The biaxial strain in the (010) plane is sought at which Al4NiPt2Ru (Cmmm) has a density of 10.155 g/cm³ within 0.008 g/cm³. Each run is an r2SCAN calculation in VASP. Runs can be performed at -2, -1, 0, +1 and +2 % and at no other setting.

At -1 %, the first result is 10.273 g/cm³. The value so far is too high. Since stretching a crystal usually lowers its density, the next setting is +1 %, which gives 10.154 g/cm³.

This meets the target within the tolerance, and no further runs are needed. Interpolation between the runs puts exactly 10.155 g/cm³ at about +0.98 %.